At which number of layers does the band gap of PtS2 (CdI2 type) come to 0.20 eV, within 0.07 eV? Calculations with LDA (VWN) in FLEUR MaX-R8.1 answer this. The calculations were performed on crystal structures previously relaxed with PBE+D3(BJ). The available settings are limited to 1, 2, 3 and 5 layers, and no runs are possible between or beyond them.

The search begins at 2 layers. The result is 0.70 eV.

That is above the target, but one point does not tell which way to go. A run at 1 layer gives 1.72 eV.

Since the last step made things worse, the next run is at 5 layers, on the opposite side. The result is 0.23 eV.

That is within the accepted range of the target, so the search finishes here.